### Search among crystals of two elements for a crystal with a prescribed volume per atom

The question addressed was which of 11 crystals of two elements attains a volume per atom of 29.0 Å³, within 0.7 Å³. The volume per atom was calculated successively for single candidates, using AM05 with ABINIT 10.8.3. The mean atomic mass was available for every candidate in advance and is tabulated below.

| candidate | structure | mean atomic mass (u) |
|---|---|---|
| WSi2 | I4/mmm | 80.0 |
| SrO | rock salt | 51.8 |
| TiB2 | P6/mmm | 23.2 |
| TiTe2 | CdI2 type | 101.0 |
| PbF2 | fluorite | 81.7 |
| SiC | wurtzite | 20.0 |
| PdTe | NiAs type | 117.0 |
| PtMo | WC type | 145.5 |
| AlO | CsCl type | 21.5 |
| InTe | rock salt | 121.2 |
| PbSe | rock salt | 143.1 |

For crystals of two elements, it was found earlier that the volume per atom is mostly larger where the mean atomic mass is higher. This trend is used in selecting candidates.

A first calculation for SiC gave 10.3 Å³. Since the last result was too low, a candidate with a higher mean atomic mass was taken. For PbSe (143.1 u), 28.7 Å³ was obtained. This crystal is therefore the one that was sought, and the search is ended.